For MoAs (Pnma), which strain along [010] under uniaxial stress gives a density of 8.90 g/cm³, within 0.01 g/cm³? We answer this with calculations in the unnamed plane-wave code, using HSE06. A run may be requested at -0.75, 0, +0.75 and +1.5 %, but not at any other setting.

At 0 %, the starting point, the result is 8.93 g/cm³.

The current value is too high. It is known that stretching a crystal usually lowers its density, so the appropriate next step is +0.75 %, for which the value is 8.90 g/cm³. Since this is close enough to 8.90 g/cm³, the search ends at this point.